**Matching a set mean nearest-neighbour distance within crystals of space group P6_3/mmc**

Using LDA in VASP, the mean nearest-neighbour distance is calculated candidate by candidate until one of the 13 crystals of space group P6_3/mmc comes within 0.03 Å of 2.93 Å. Already available for all candidates is the mean atomic mass, given in this table.

<table>
<tr><th>candidate</th><th>mean atomic mass (u)</th></tr>
<tr><td>Ta3AlC2</td><td>98.98</td></tr>
<tr><td>SiGe</td><td>50.36</td></tr>
<tr><td>Au</td><td>196.97</td></tr>
<tr><td>ZrBi</td><td>150.10</td></tr>
<tr><td>LiNbO2</td><td>32.96</td></tr>
<tr><td>Ti2Ga</td><td>55.15</td></tr>
<tr><td>TiNb2C</td><td>61.42</td></tr>
<tr><td>HfMn2</td><td>96.12</td></tr>
<tr><td>ScN</td><td>29.48</td></tr>
<tr><td>TaSe2</td><td>112.96</td></tr>
<tr><td>ZrNi2Sn</td><td>81.83</td></tr>
<tr><td>Ni3Sn</td><td>73.70</td></tr>
<tr><td>Tl3Pb</td><td>205.08</td></tr>
</table>

Guided by earlier results for crystals of space group P6_3/mmc, the search assumes that a higher mean atomic mass mostly means a larger mean nearest-neighbour distance.

Starting with TiNb2C, the calculation gives 2.36 Å. The result falls short of the target. Moving to a higher mean atomic mass, the next candidate is ZrBi (150.10 u), which gives 2.92 Å. This is the crystal that was looked for, so the search ends here.